Among 12 crystals of space group Cmcm, we look for a product of resistivity and mean free path of 13.852 ×10⁻¹⁶ Ω m², to within 0.900 ×10⁻¹⁶ Ω m², running PBEsol in the unnamed code for one candidate after another. The volume per atom of each candidate is known from earlier calculations, as listed below.

```
candidate  volume per atom (Å³)
InAg2                      18.3
CaGa                       24.8
TiNi                       13.3
LaGa                       26.5
TiB                        10.4
LaAu                       26.6
ZrSi                       17.2
SrSi                       26.7
NbC                        12.0
BaGe                       31.6
HfGe                       17.8
LaNi                       21.7
```

For crystals of space group Cmcm, a larger volume per atom has mostly gone with a larger product of resistivity and mean free path in earlier results. The choice is guided by that. With SrSi as the starting point, the result is 33.734 ×10⁻¹⁶ Ω m². With the value too high, TiNi is tried next for its smaller volume per atom of 13.3 Å³. Result: 21.451 ×10⁻¹⁶ Ω m². That is too high, so a crystal with a smaller volume per atom is next: TiB, whose volume per atom is 10.4 Å³. It gives 9.707 ×10⁻¹⁶ Ω m². Drawing a straight line through the last two points suggests a volume per atom of roughly 11.4 Å³, so NbC (12.0 Å³) is next. It gives 11.425 ×10⁻¹⁶ Ω m². Outcome: no crystal found. The results and the guiding rule point to a volume per atom between 12.0 Å³ and 13.3 Å³ for the wanted crystal, with 13.852 ×10⁻¹⁶ Ω m² as the aim, yet no untried candidate lies in that interval. Runs made: four runs. Closest result: 11.425 ×10⁻¹⁶ Ω m², for NbC.